## Matching a prescribed band gap within a set of crystals that contain silicon

Which of 14 crystals that contain silicon has a band gap of 1.79 eV, within 0.10 eV? I calculate the band gap candidate by candidate with BLYP in SIESTA. I took the crystal structures from a previous relaxation with r2SCAN. Known beforehand is the mean atomic mass of each candidate, as listed here:

| candidate | structure | mean atomic mass (u) |
|---|---|---|
| TiSi3O8 | Cmmm | 22 |
| SiC | R3m | 20 |
| SiC | P6_3mc | 20 |
| SnSiO4 | P-3m1 | 35 |
| NiAgPt2Si4 | Pm | 84 |
| Si3N4 | Fd-3m | 20 |
| ZrTi2NbSi4 | Pmm2 | 49 |
| Ta2NbSi6 | C222 | 69 |
| Hf3TaSiGe | Aem2 | 136 |
| HfSiO4 | I4_1/amd | 45 |
| ZrHfTi2Si4 | Pmmm | 60 |
| Si18GeSn | Cm | 35 |
| SiGeP2O | P2_1 | 36 |
| Sc2AlSi2 | P4/mbm | 35 |

Among crystals that contain silicon, a higher mean atomic mass has mostly gone with a smaller band gap in earlier results. I let this guide my choice.

I begin with ZrHfTi2Si4 and obtain a band gap of 0.00 eV. The last value is too low. I continue with SiC (R3m), whose mean atomic mass of 20 u is lower, and get 2.26 eV. I estimate with a straight line through the last two results that the target lies at a mean atomic mass of about 28 u. The nearest remaining candidate, TiSi3O8 (22 u), gives 1.75 eV. With this crystal the target is met, and I end the search after three runs.